The question is which of 12 films that contain antimony reaches a work function of 4.39 eV to within 0.02 eV. Candidates are calculated one after another with PBE in VASP.

The mean nearest-neighbour distance of each candidate is known from earlier calculations and is listed below.

| candidate | crystal structure | film | mean nearest-neighbour distance (Å) |
|---|---|---|---|
| Mn2BiSb(11-20) | P-6m2 | 8.4 Å | 2.7455 |
| Ga2Ni3Sb2(110) | C2/m | 10.9 Å | 2.4154 |
| SrIn2SbP(11-20) | P6_3mc | 6.6 Å | 2.7423 |
| Pd2BiSb(11-20) | P-6m2 | 6.3 Å | 2.7052 |
| In6Sb5P(10-10) | P-3m1 | 3.7 Å | 2.9457 |
| PdSb(10-10) | NiAs type | 10.7 Å | 2.7201 |
| PbBi2Sb(11-20) | – | 9 Å, Pb at the surface | 3.0517 |
| CrSb2(101) | I4/mcm | 10.8 Å | 2.7533 |
| HgSb4(001) | P2_1/c | 9.5 Å | 2.8878 |
| NiSbS(001) | P2_13 | 8.9 Å | 2.3723 |
| Ga2SbP(11-20) | R-3m | 7.4 Å | 2.5687 |
| Ga3Sb2N(110) | – | 13 Å, N at the surface | 2.3627 |

The choice is guided by earlier results for films that contain antimony: in most of them, a larger mean nearest-neighbour distance is accompanied by a smaller work function. Ga3Sb2N(110) is calculated first, giving a work function of 4.75 eV. This is too high, so a crystal with a larger mean nearest-neighbour distance is taken next: Pd2BiSb(11-20), with 2.7052 Å. It gives 4.39 eV. This is the crystal that was sought, and the search ends.